Our task is to find, among 11 crystals of two elements, a crystal whose Sommerfeld coefficient equals 0.85 mJ/(K²·mol of atoms) within 0.20 mJ/(K²·mol of atoms). Calculations with PBEsol+DMFT in w2dynamics are carried out for one candidate at a time. The crystal structures used here had previously been relaxed with r2SCAN. DMFT describes the paramagnet at 600 K. Earlier calculations provide the quasiparticle mass enhancement for every candidate. These values are collected below.

```
candidate   structure  mass enhancement
MoC         rock salt             1.111
AlPd7           Fm-3m             1.158
VCo         CsCl type             2.251
TaPd             R-3m             1.011
TiTa           P4/nmm             1.173
NiIr             R-3m             1.372
AgPd           P4/mmm             1.046
VCu         CsCl type             2.171
Ti3Ga      Cu3Au type             1.258
MoP2             C2/m             1.061
Ta3Ru           Fm-3m             1.036
```

For crystals of two elements, earlier results indicate that the Sommerfeld coefficient is mostly larger where the quasiparticle mass enhancement is larger. The choice of candidate is guided accordingly.

We begin with Ti3Ga, for which the calculation gives 2.70 mJ/(K²·mol of atoms). This is too high, so a crystal with a smaller quasiparticle mass enhancement is taken next: AgPd, with a quasiparticle mass enhancement of 1.046. It gives 0.80 mJ/(K²·mol of atoms). The value is within the tolerance of the target, and this crystal is the one sought.